At which strain along [11-20] under uniaxial stress does the density of Ta2AsP (P-6m2) reach 11.47 g/cm³, within 0.01 g/cm³? I answer this with SevenNet-0 calculations in SevenNet. I can run calculations only at the following settings: 0, +1, +2 and +3 %.

Run one, at 0 %: 11.61 g/cm³. Result so far: too high. It is known that stretching a crystal usually lowers its density, which points to +1 %. That run gives 11.56 g/cm³. Fitting a straight line to the last two runs, I expect the target near +2.8 %. The run at +3 %, the nearest option, gives 11.47 g/cm³. This result lies within the tolerance of the target, and I stop after three runs.